I sought the biaxial strain in the (100) plane at which the strain normal to the plane of ZrHfTi2O8 (C2/m) comes to -1.3 % with a tolerance of 0.1 %, running PBEsol calculations in VASP at several settings. Calculations are available only at the following settings: -1, -0.5, +0.5 and +1 %.

A first calculation at +0.5 % yields -0.6 %. It is known that a crystal that is stretched in a plane usually gets thinner across it. With the current value too high, this points me towards +1 %, where the result is -1.3 %. With this result inside the tolerance, no further runs are needed. The search took two runs.